Which of 8 crystals that contain tungsten has a density of states near the Fermi level of 0.761 states/eV per atom, within 0.040 states/eV per atom? The density of states near the Fermi level is calculated with PW91 in Quantum ESPRESSO, one candidate at a time. The volume per atom of every candidate is known from earlier calculations:

<table>
<tr><th>candidate</th><th>structure</th><th>volume per atom (Å³)</th></tr>
<tr><td>K2WCl6</td><td>Fm-3m</td><td>27.6</td></tr>
<tr><td>HfWN</td><td>P3m1</td><td>13.8</td></tr>
<tr><td>TaW2Mo</td><td>P4/mmm</td><td>16.5</td></tr>
<tr><td>Ti3WSi4</td><td>Pmmm</td><td>14.7</td></tr>
<tr><td>Cs2WCl6</td><td>Fm-3m</td><td>32.5</td></tr>
<tr><td>TaW</td><td>Cmmm</td><td>17.0</td></tr>
<tr><td>ZrWC2</td><td>P-6m2</td><td>11.5</td></tr>
<tr><td>Rb2WCl6</td><td>Fm-3m</td><td>29.5</td></tr>
</table>

Earlier results for crystals that contain tungsten show that a larger volume per atom mostly goes with a higher density of states near the Fermi level. This guides the choice.

1. Candidate one is Rb2WCl6, at 1.341 states/eV per atom.
2. Since the result lies above the target, TaW comes next, with a smaller volume per atom of 17.0 Å³. Its value is 0.755 states/eV per atom.

The target is met by TaW, at 0.755 states/eV per atom, after two runs.